Runs with DD-RSH-CAM in the unnamed code were carried out on SiO2 (C2) to find the share of Si replaced by Sb that gives a gap between filled and empty levels of 5.380 eV, within 0.050 eV. Relaxation of the crystal structures was carried out earlier with PBEsol. Calculations can be carried out only at the following settings: 0, 5, 12.5 and 25 %.

A first run was made at 25 %, giving 5.258 eV. Since the first run, at an extreme setting, gave a value that was too low, the settings on one side only are left. The next run is made with 5 %, giving 5.716 eV. As the target is enclosed by the runs at 5 % and 25 %, the setting 12.5 % between them was chosen. It gave 5.525 eV. The target of 5.380 eV lies between the results for 12.5 % and 25 %, which are neighbouring settings, but neither result is within the tolerance. The closest result, 5.258 eV, is obtained with 25 %. A straight line between the two results reaches the target at about 19.3 %.